The question is which strain along [0001] under uniaxial stress gives MgZn2Hg3S6 (P3m1) a volume per atom of 23.855 Å³, within 0.010 Å³. It is answered by calculations with PBE, carried out in VASP 6.6.1. Calculations are available only at the following settings: -2.25, -1.5, -0.75 and 0 %.

Starting at 0 %, the result is 23.955 Å³. It is known that stretching a crystal usually gives it more volume. With the current value too high, the next run therefore uses -1.5 % and returns 23.824 Å³. With the target bracketed by -1.5 % and 0 %, the next setting is -0.75 %, which lies between them. The value there is 23.890 Å³. No setting meets the tolerance. The neighbouring settings -1.5 % and -0.75 % give results on either side of the target of 23.855 Å³, but neither is close enough. The nearer is -1.5 %, at 23.824 Å³, and linear interpolation between the two places the target at about -1.15 %.

Below, the runs set out above are listed in full, in the order in which they were made.

\begin{tabular}{lr}
\hline
strain (\%) & volume per atom (Å³) \\
\hline
0 & 23.955 \\
-1.5 & 23.824 \\
-0.75 & 23.890 \\
\hline
\end{tabular}